Finding a crystal with a wanted minimum direct gap among crystals that contain sulfur

Among 8 crystals that contain sulfur, which has a minimum direct gap of 3.06 eV? We accept a deviation of 0.09 eV. The minimum direct gap comes from WC calculations in Quantum ESPRESSO 7.5, one candidate at a time. All crystal structures had been relaxed with LDA before these calculations.

The candidates and their known mean atomic mass are as follows.

```
candidate           mean atomic mass (u)
Sr2ZrSnS2O4 (I4/m)                 51.33
Sr2ZrHfS2O4 (I4/m)                 57.31
Na2H2SO (Pm)                       16.01
ZnCd6S7 (I-4m2)                    68.88
MgZn4S5 (R3m)                      44.61
MgHgS2 (R3m)                       72.25
In2S3 (R-3c)                       65.16
LiBS2 (P3m1)                       20.47
```

A guide for crystals that contain sulfur: when the mean atomic mass is higher, the minimum direct gap is mostly smaller. Earlier results show this.

Sr2ZrHfS2O4 is tried first. Its minimum direct gap is 2.56 eV. Since the value is too low, the next candidate has a lower mean atomic mass. That is Sr2ZrSnS2O4, with 51.33 u. Its result is 3.04 eV. This is the crystal we looked for.